Matching a target Young's modulus within a set of crystals of space group P3m1

Target: a Young's modulus of 501.2 GPa, within 20.0 GPa, among 13 crystals of space group P3m1. Each candidate is calculated in turn with MACE-MPA-0 in MACE 0.3.16.

The candidates and their volume per atom, taken from earlier calculations:

```
candidate,volume per atom (Å³)
Hg4Te2SeS,33.06
CaCd2SbP,26.24
Ga2AsN,17.31
EuZnCdP2,21.73
GePb3C2,22.65
ZrNbN,14.77
AlGa3SbN3,15.40
ZrTaNb4N6,11.13
Hf2TiC2N,11.58
Co10NiCu,10.97
Si2PbC3,13.05
VW2Mo3C6,10.12
GaIn3As4,28.37
```

Earlier results for crystals of space group P3m1 show that those with a larger volume per atom mostly have a lower Young's modulus. This was used to guide the choice.

First candidate: ZrTaNb4N6. Result: 425.9 GPa.

Below target, so the next candidate has a smaller volume per atom: VW2Mo3C6 at 10.12 Å³, giving 489.1 GPa.

This crystal meets the target. The search was completed in two runs.